**Searching bismuth-doped crystals for a target substitution energy**

Here I try to find, out of 12 bismuth-doped crystals, one whose substitution energy is 9.0 eV within 0.3 eV. Each candidate is calculated separately with PBE in the unnamed plane-wave code. For each candidate, the distance to the site's neighbours is available from earlier calculations:

```
candidate  crystal structure                             defect  mean distance to neighbours (Å)
BaSrSi4                P-3m1         Bi-doped, cell of 24 atoms                           2.7722
MnZn2Te3                Imm2         Bi-doped, cell of 36 atoms                           2.7483
ZnSnAs2                P-4m2         Bi-doped, cell of 32 atoms                           2.8584
CoSi2               fluorite         Bi-doped, cell of 24 atoms                           2.4834
SrTiO3      cubic perovskite         Bi-doped, cell of 40 atoms                           2.1269
SiC                   P6_3mc         Bi-doped, cell of 32 atoms                           2.1806
Zn3SeS2                 P3m1         Bi-doped, cell of 48 atoms                           2.6312
ZrRuO4                  Cmmm         Bi-doped, cell of 24 atoms                           2.2410
Zr7HfN8                 C2/m         Bi-doped, cell of 32 atoms                           2.4148
MgTiSnTe4                  –  Bi-doped, sheet, cell of 28 atoms                           2.9927
Cd5Te4Se                 R3m         Bi-doped, cell of 40 atoms                           2.8914
SiGe4Sn3                  Cm         Bi-doped, cell of 32 atoms                           2.8256
```

In earlier results for bismuth-doped crystals, the substitution energy mostly falls as the distance to the site's neighbours rises, so a larger distance to the site's neighbours points to a lower substitution energy. I picked candidates on that basis.

Bi-doped BaSrSi4 comes first, and its substitution energy is 0.7 eV. That is too low, so I take a crystal with a smaller distance to the site's neighbours next: Bi-doped SrTiO3, with 2.1269 Å. It gives 8.8 eV. So this crystal is the one I was looking for, found after two runs.